We look among 11 tin-doped crystals for one with a substitution energy of 3.49 eV, within 0.10 eV. The substitution energy is calculated for one candidate at a time, with PET-OMat-S in UPET. Earlier calculations provide the following values of change in volume per atom.

```
candidate    crystal structure                                                              defect  change in volume (%)
GaAl3N4                  P-42m   Sn-doped, −3% biaxial strain in the (001) plane, cell of 32 atoms                 0.894
Ga2InBiAs2                P3m1                                          Sn-doped, cell of 24 atoms                -1.903
SiS2                     I-42d                                          Sn-doped, cell of 48 atoms                 1.904
LiBeAs                  P4/nmm                                          Sn-doped, cell of 24 atoms                 2.022
PtS                   P4_2/mmc                                          Sn-doped, cell of 32 atoms                 2.083
Ga3Te4                   Fd-3m                                          Sn-doped, cell of 28 atoms                 1.931
Al2SbAs                   C222                                          Sn-doped, cell of 24 atoms                 1.988
Al2GaInO6                   Cm                                          Sn-doped, cell of 40 atoms                -0.212
Al2Ga2InAs5               Imm2                                          Sn-doped, cell of 30 atoms                 1.894
LaMgGa                   P-62m                                          Sn-doped, cell of 27 atoms                 0.166
LiPF6                      R-3  Sn-doped, +3% biaxial strain in the (0001) plane, cell of 32 atoms                 5.344
```

This trend holds for tin-doped crystals in earlier results: a larger change in volume per atom mostly means a higher substitution energy. It guides the next choice.

For Sn-doped Al2GaInO6, the first candidate, the substitution energy is 0.45 eV.

Since this is too low, a crystal with a larger change in volume per atom is taken next: Sn-doped LiPF6, with a change in volume per atom of 5.344 %, which gives 3.55 eV.

It meets the target within the tolerance. The search ends after two runs.